For V (bcc), the share of V replaced by Cr is varied until the volume per atom is 11.3 Å³ within 0.1 Å³. Each run is an LDA calculation in SIESTA 5.4.2. Runs are possible only at 0, 25, 50 and 75 %.

The first run, at 25 %, gives 12.1 Å³. The value is above the target. A single run says nothing about direction, so 0 % is tried as well and gives 12.7 Å³.

The last two runs give a linear estimate of about 58 %. Nearest available: 50 %, with 11.6 Å³. A straight line through the last two runs reaches the target at about 64 %. The nearest available setting is 75 %, which gives 11.2 Å³. Target reached within the tolerance after four runs, so no further runs are needed.